Here we search among 9 crystals of space group I-42m that contain arsenic for one with an effective hole mass of 0.07 mₑ, within 0.01 mₑ. Each candidate is calculated in turn with PBEsol in GPAW 26.7.0.

From earlier calculations, the band gap of each candidate is already known, and the table below lists these values.

| candidate | band gap (eV) |
|---|---|
| Al4Sb2AsP | 0.6 |
| Al4SbAs3 | 1.0 |
| Al4SbAs2P | 1.1 |
| Al4Sb3As | 1.0 |
| Ga3AlAs4 | 0.7 |
| Ga2CdSiAs4 | 0.3 |
| B4Sb2AsP | 0.6 |
| B4AsP3 | 1.1 |
| Al4AsP3 | 1.3 |

To choose the next candidate, we rely on a trend seen in earlier results for crystals of space group I-42m that contain arsenic: a larger band gap mostly comes with a larger effective hole mass.

Our first choice is B4Sb2AsP. Its effective hole mass is 0.24 mₑ. The value is too high. Ga2CdSiAs4 has a smaller band gap, namely 0.3 eV, so it comes next, giving 0.07 mₑ. With this result inside the tolerance, the search has found its crystal after two runs.